Finding the biaxial strain in the (11-20) plane at which ZnTe (wurtzite) reaches a target minimum direct gap

At which biaxial strain in the (11-20) plane does the minimum direct gap of ZnTe (wurtzite) come to 1.14 eV, within 0.02 eV? This was determined from PBEsol calculations in the unnamed code. Within this study, runs can be made at 0, +1, +2 and +3 % and at no other setting.

A first calculation at +2 % results in 1.00 eV.

Being too low, the result alone does not indicate the way to go, so we tried +1 % next and obtained 1.14 eV.

This lies within the tolerance, and the search for 1.14 eV ended after two runs.